# Looking through crystals of three elements for a target value of bulk modulus

Using SevenNet 0.13.0 with SevenNet-0, candidates among 11 crystals of three elements are calculated one by one until one has a bulk modulus of 72.0 GPa, within 7.0 GPa.

The table below gives the volume per atom of the candidates as found in earlier calculations.

| candidate | volume per atom (Å³) |
|---|---|
| TiSiO4 (P-42_1m) | 9.3 |
| LiSc2Co (Heusler) | 16.9 |
| Sc3GaN4 (R-3m) | 11.0 |
| SnCO4 (P2) | 11.3 |
| MgHf2Nb (Pmm2) | 21.0 |
| GaInSb2 (P3m1) | 33.3 |
| ZrVGe4 (F222) | 16.6 |
| Pb2ClF3 (R3m) | 21.7 |
| Ga2Cd3O6 (R3m) | 13.8 |
| Li2MgAg (Pmmm) | 18.2 |
| AlGa2Sb3 (P3m1) | 30.2 |

Earlier results for crystals of three elements show that those with a larger volume per atom mostly have a lower bulk modulus. This guides the choice.

1. Starting with Li2MgAg, the bulk modulus comes out at 29.7 GPa.
2. The result is below target. Next comes Ga2Cd3O6, whose volume per atom is smaller at 13.8 Å³, and it gives 117.1 GPa.
3. On a linear estimate, the required volume per atom is about 16.1 Å³. The nearest remaining crystal, ZrVGe4 with 16.6 Å³, gives 118.4 GPa.
4. ZrVGe4 does not fit the trend and moves the value away from the target. The volume per atom cannot be the whole story. Since the value is too high, a crystal with a larger volume per atom is chosen next. This is LiSc2Co, with 16.9 Å³, and it gives 69.7 GPa.

This is the crystal that was looked for, so the search stops here.